The aim here is to find the share of Sn replaced by Zr at which Si2GeSn3N8 (Pm) has a band gap of 3.27 eV, to within 0.04 eV. The runs were done with HSE06@PBE in GPAW. The crystal structures were relaxed beforehand with PBE, a different method from the one used for the values here. Calculations are available only at the following settings: 0, 33.3, 66.7 and 100 %.

At 66.7 %, the starting point, the result is 3.15 eV. Too low so far, and one point is not enough to choose a direction. The second run, at 33.3 %, gives 2.55 eV.

That moved away from the target. Going the other way, to 100 %, gives 3.35 eV. No setting reaches the target within the tolerance. The target of 3.27 eV lies between the results for 66.7 % and 100 %, which are neighbours, but neither is close enough. The nearer one is 100 %, with 3.35 eV. A straight line between the two results would hit the target at about 87 %.